The defect formation energy of point defects in crystals that contain niobium and how to select by it

In this exercise we search among 14 point defects in crystals that contain niobium for one whose defect formation energy is 4.0 eV within 0.3 eV. Each candidate is calculated in turn with PBE in VASP 6.6.1.

The table below lists, for each candidate, the maximum shift of a host atom obtained in earlier calculations.

| candidate | crystal structure | defect | max. shift of a host atom (Å) |
|---|---|---|---|
| NbRu3 | Cu3Au type | Ru-on-Nb antisite, cell of 32 atoms | 0.056 |
| ScNbH2 | Pmmm | H interstitial, cell of 33 atoms | 0.078 |
| TaNbN2 | Pm | Nb vacancy (site 2 of 3), cell of 23 atoms | 0.114 |
| LiNbGeO5 | Pnma | O vacancy (site 1 of 4), cell of 31 atoms | 0.416 |
| Hf3NbO8 | Pmm2 | O vacancy (site 6 of 6), cell of 23 atoms | 0.108 |
| TaNbP2O10 | P4mm | O vacancy (site 3 of 4), cell of 27 atoms | 0.211 |
| TaNbC2 | R-3m | C vacancy (next to 6 Nb), cell of 31 atoms | 0.076 |
| K3TaNb2O9 | P4mm | O vacancy (site 3 of 6), cell of 29 atoms | 0.105 |
| Hf2TaNbC4 | P2/m | Hf-on-Nb antisite, cell of 32 atoms | 0.025 |
| NbV2N3 | P-6m2 | N interstitial, cell of 25 atoms | 0.631 |
| Li2NbSbO6 | R3 | Li-on-Nb antisite, cell of 40 atoms | 0.360 |
| TiTa2NbAl12 | Pmmm | Al-on-Ta antisite, cell of 32 atoms | 0.046 |
| Ti2Ta3NbC6 | Pm | Ta vacancy (site 1 of 3), cell of 23 atoms | 0.064 |
| Lu2TaNbO8 | P2 | Cu interstitial, cell of 25 atoms | 0.232 |

Among point defects in crystals that contain niobium, earlier results show that a larger maximum shift of a host atom mostly goes with a higher defect formation energy. This trend helps us decide which candidate to try next.

We start with the Li-on-Nb antisite in Li2NbSbO6, for which the calculation gives 11.7 eV. The value lies above the target, so the next candidate should have a smaller maximum shift of a host atom. We take the Hf-on-Nb antisite in Hf2TaNbC4, with 0.025 Å, and obtain −0.8 eV. A linear estimate from the last two points places the target at a maximum shift of a host atom of roughly 0.154 Å. We therefore take the Nb vacancy in TaNbN2 (0.114 Å), the nearest of those left, and obtain 3.8 eV. This is the crystal we were looking for, and it took three runs to find it.